At which pressure does the minimum direct gap of FeC5O5 (C2/c) come to 3.241 eV, within 0.010 eV? This is determined from rVV10 calculations carried out in the unnamed plane-wave code. Calculations can be carried out only at 0, 1.5, 3 and 6 GPa.

The initial run is made at 3 GPa and yields 3.273 eV. As the result is too high and its dependence on the setting is not yet known, a second run follows at 0 GPa, which yields 3.397 eV. The change moved the value away from the target. The next run is therefore made on the other side, at 6 GPa, and yields 3.206 eV. The target, 3.241 eV, lies between the results for 3 GPa and 6 GPa, which are neighbouring settings, but neither result is within the tolerance. The closest is 3 GPa, with 3.273 eV. A linear interpolation between the two results reaches the target at about 4.4 GPa.